## Tuning the biaxial strain in the (110) plane to reach a chosen volume per atom in MgGa2GeN4 (I-4)

Here is the question. At which biaxial strain in the (110) plane does the volume per atom of MgGa2GeN4 (I-4) reach 11.31 Å³, within 0.04 Å³? We answer it with PBEsol calculations in the unnamed plane-wave code. There are runs at -1.5, 0, +1.5 and +3 %. Those are the only settings we can use.

Start with +3 %. The value comes out at 12.06 Å³.

Right now we are too high. From physics, stretching a crystal usually gives it more volume. So the next run should use +1.5 %. That run gives 11.79 Å³.

From a straight line through the last two runs, the target sits at roughly -1.2 %. Running at -1.5 %, the closest option, gives 11.30 Å³.

This is close enough to 11.31 Å³. We are done, after three runs.